Locating a crystal of required volume per atom among crystals that contain iron

The task is to find, among 12 crystals that contain iron, one with a volume per atom of 15.36 Å³ ± 0.20 Å³. The candidates are calculated one after another with SevenNet-l3i5 in SevenNet. The mean atomic mass of each candidate is already known and listed below.

\begin{tabular}{lrr}
\hline
candidate & structure & mean atomic mass (u) \\
\hline
FeSn2 & I4/mcm & 97.8 \\
Fe2CoCu & Pmmm & 58.5 \\
Fe2Ag3Pd3 & P4mm & 94.3 \\
FeNi2Pt & Pmm2 & 92.1 \\
Fe3Se2S & P-6m2 & 59.6 \\
InFeO3 & R3c & 43.7 \\
Fe3Pd & Fm-3m & 68.5 \\
Fe2SbP & P-6m2 & 66.1 \\
Fe3Co10Pt & P3m1 & 68.0 \\
Fe3CoNiPd & Amm2 & 65.3 \\
Fe3Co2Ni & P-3m1 & 57.3 \\
Fe2CoPt & Pmmm & 91.4 \\
\hline
\end{tabular}

Among crystals that contain iron, earlier results show a common trend: the higher the mean atomic mass, the larger the volume per atom, in most cases. This trend directs the search.

We start with FeNi2Pt, which gives 12.46 Å³. A candidate with a higher mean atomic mass should bring the value up. The next one is FeSn2, whose mean atomic mass is 97.8 u, and it gives 19.15 Å³. Joining the last two results by a straight line gives a mean atomic mass of about 94.6 u for the target. Among those left, Fe2Ag3Pd3 is closest, at 94.3 u, and it gives 15.47 Å³. This crystal is the one sought, and the search ends.